**Finding the biaxial strain in the (110) plane that gives CoCu2SnSe4 (I-42m) the wanted density**

I want to find the biaxial strain in the (110) plane at which CoCu2SnSe4 (I-42m) has a density of 5.759 g/cm³, to within 0.010 g/cm³. The runs use PBEsol in GPAW. For reference, the settings that can be run are -1.2, 0, +1.2 and +2.4 %. Values in between cannot be computed directly.

The first run, at 0 %, gives 5.889 g/cm³. So far the result is too high. It is known that stretching a crystal usually lowers its density. That points to +2.4 % as the next setting, and it gives 5.754 g/cm³. The result is within the tolerance, so no further runs are needed. The search took two runs in total.